Here the task is to find the biaxial strain in the (001) plane that brings the mean nearest-neighbour distance of CsCdF3 (cubic perovskite) to 2.362 Å, with a tolerance of 0.002 Å. The runs are done with LDA in SIESTA. Keep in mind that the only settings I am able to compute are -2.4, -1.6, -0.8 and 0 %.

I begin at 0 %, which gives 2.376 Å.

The current result is too high. I use the fact that stretching a crystal usually moves its atoms apart, so -0.8 % is the natural next step. It gives 2.363 Å.

This is near enough to 2.362 Å, and the search is finished.